# Search over pressure for a target volume per atom of TiPtTe4 (P2/m)

Runs with PBE+D3(BJ) in VASP were carried out on TiPtTe4 (P2/m) to find the pressure that gives a volume per atom of 23.8 Å³, within 0.1 Å³. Runs are possible at 0, 2, 4 and 6 GPa and at no other settings.

A first run was made at 0 GPa, giving 25.4 Å³. The result so far is too high. Given that pressure lowers the volume per atom, the appropriate next setting is 4 GPa, and the value obtained with it is 23.8 Å³. The tolerance is met, so the search is ended here.